Among 12 crystals that contain nitrogen, the task is to find a crystal whose effective hole mass is 1.71 mₑ to within 0.06 mₑ. The effective hole mass is calculated with GLLB-SC, in GPAW 26.7.0, candidate by candidate. Before the calculations, the structures were relaxed using rev-vdW-DF2. Earlier calculations supply the minimum direct gap for the candidates, tabulated here.

| candidate | minimum direct gap (eV) |
|---|---|
| B2PN (P-6m2) | 0.7 |
| MoSiN2Cl4 (Amm2) | 3.2 |
| AlIn2N3 (Cmcm) | 1.6 |
| GaB3P2N2 (P3m1) | 0.3 |
| HgPI2N (Amm2) | 2.0 |
| B6PN5 (R32) | 3.5 |
| Al2B3PN4 (Cm) | 1.6 |
| MoSiBr4N2 (Amm2) | 3.0 |
| B6SbN5 (R32) | 1.9 |
| BSbN2 (P-3m1) | 3.0 |
| ScB2N3 (Fmm2) | 3.7 |
| BN (Fmm2) | 7.2 |

In crystals that contain nitrogen, as earlier results show, a larger effective hole mass mostly accompanies a larger minimum direct gap. The search uses this as a guide.

The first candidate is BSbN2, with an effective hole mass of 0.57 mₑ.

The result falls short, so a larger minimum direct gap is tried: ScB2N3, at 3.7 eV, gives 1.66 mₑ.

ScB2N3 meets the target with 1.66 mₑ, after two runs.